The goal is a density of 8.63 g/cm³, within 0.30 g/cm³, among 9 crystals of space group I4mm that contain oxygen. Each candidate is calculated in turn, using AM05 in SIESTA 5.4.2. For guidance, the known mean atomic mass of every candidate is listed here.

| candidate | mean atomic mass (u) |
|---|---|
| Li2TlCuO2 | 52.3 |
| SrLi2TaNbO7 | 40.6 |
| RbLi2CuO2 | 32.5 |
| HfWO5 | 63.2 |
| TiSnPb2O6 | 67.7 |
| HfSnPb2O6 | 80.8 |
| KLi2CuO2 | 24.8 |
| HfCuPbO4 | 73.3 |
| NaLi2CuO2 | 22.1 |

Earlier results for crystals of space group I4mm that contain oxygen show that those with a higher mean atomic mass mostly have a higher density. This guides the choice of candidates.

1. For SrLi2TaNbO7, the first candidate, the result is 5.67 g/cm³.
2. The value lies below the target. Next is TiSnPb2O6, whose mean atomic mass of 67.7 u is higher, and it gives 8.58 g/cm³.

With this result, the crystal that was looked for is found after two runs.